Adjusting the shear strain between [001] and [110] to set the minimum direct gap of ZnTe (zinc blende)

The search concerned ZnTe (zinc blende): at which shear strain between [001] and [110] would its minimum direct gap be 1.71 eV, within 0.01 eV? It was carried out with r2SCAN in the unnamed code. Only the settings 0, +2.25, +4.5 and +6.75 % were open to calculation.

At 0 %, the first calculation yielded 1.79 eV.

The first run used the extreme setting at one end of the available range, and its value was already too high. Only settings on one side of it could therefore bring the value down, and the next run used +2.25 %, which gave 1.71 eV. Since the value was within the tolerance, the search concluded, having required two runs in all.